Which biaxial strain in the (11-20) plane puts the density of In2SbAs (R3m) at 5.62 g/cm³, within 0.01 g/cm³? Calculations with LDA in SIESTA settle it. Runs are only available at -1.6, -0.8, 0, +0.8 and +1.6 %.

The first run, at 0 %, gives 5.73 g/cm³.

Stretching a crystal usually lowers its density. With the current value too high, that points to +0.8 %, and the run there gives 5.68 g/cm³.

A straight line through the last two runs reaches the target at about +1.76 %. The nearest available setting is +1.6 %, which gives 5.62 g/cm³.

That is within the tolerance, so the search stops here.

For reference, here are all the runs in the order they were made.

| strain (%) | density (g/cm³) |
|---|---|
| 0 | 5.73 |
| 0.8 | 5.68 |
| 1.6 | 5.62 |